**Finding the biaxial strain in the (100) plane that gives ScAlN2 (P4/mmm) its wanted mean nearest-neighbour distance**

The task: find the biaxial strain in the (100) plane that gives ScAlN2 (P4/mmm) a mean nearest-neighbour distance of 2.154 Å, within 0.003 Å. We use PBEsol in VASP 6.6.1. Only the settings -2.4, -1.2, 0, +1.2 and +2.4 % are available for a run, and the search stays within them.

A first run at 0 % returns 2.147 Å.

So far the value is too low. We know that stretching a crystal usually moves its atoms apart. This points to +2.4 % as the next setting, and it yields 2.164 Å.

Drawing a straight line through the last two results, we expect the target at about +1.0 %. The closest setting we can use is +1.2 %, which yields 2.155 Å.

The result falls within the tolerance, which completes the search.

The following table collects all the runs from this section in the order of calculation.

| strain (%) | mean nearest-neighbour distance (Å) |
|---|---|
| 0 | 2.147 |
| 2.4 | 2.164 |
| 1.2 | 2.155 |